Here I looked for the biaxial strain in the (001) plane that gives Rh (fcc) a c-axis phonon-limited resistivity at 300 K of 4.7 μΩ cm, allowing a deviation of 0.1 μΩ cm. All runs used r2SCAN in the unnamed plane-wave code. One thing to be aware of is that the setting cannot be varied freely. Runs are possible at -1.5, -0.75, +0.75 and +1.5 % and at no other values.

The first run, at -0.75 %, gives 4.3 μΩ cm.

That is too low, and one run alone does not tell which way to go, so the second run is at +0.75 %. It gives 4.8 μΩ cm. This is close enough to the target of 4.7 μΩ cm, and the search ends after two runs.